## Finding the biaxial strain in the (0001) plane that gives Si7Ge (R3m) its wanted density

For Si7Ge (R3m), we search for the biaxial strain in the (0001) plane that brings the density to 2.76 g/cm³, within 0.01 g/cm³. Each run uses PET-OMat-S in UPET. The available runs use -1.6, -0.8, 0, +0.8 and +1.6 %, and nothing lies in between.

The search begins at 0 %, which gives 2.69 g/cm³. The current result is too low. Since stretching a crystal usually lowers its density, the next run moves to −0.8 %, which gives 2.72 g/cm³. A linear estimate gives about −1.87 %. Since −1.6 % is the nearest available setting, we run it and get 2.76 g/cm³. The run at −1.6 % gives 2.76 g/cm³, which meets the target of 2.76 g/cm³. The search takes three runs.